# Finding the biaxial strain in the (010) plane that gives MnFe3 (Pmm2) the wanted strain normal to the plane

At which biaxial strain in the (010) plane does the strain normal to the plane of MnFe3 (Pmm2) reach 0.3 %, within 0.1 %? To answer this I ran calculations with PW91 in SIESTA. Please keep in mind that the runs are restricted to -1.6, -0.8, +0.8 and +1.6 %.

A first run at +1.6 % gave a value of -0.8 %. It is known that a crystal that is stretched in a plane usually gets thinner across it. As the value was too low, the next run used +0.8 %, and the result was -0.4 %. A linear estimate based on the last two runs gives about -0.60 %, so I took the nearest available setting, -0.8 %. It gave 0.3 %. As this is within the tolerance, no further runs were needed. The search took three runs in total.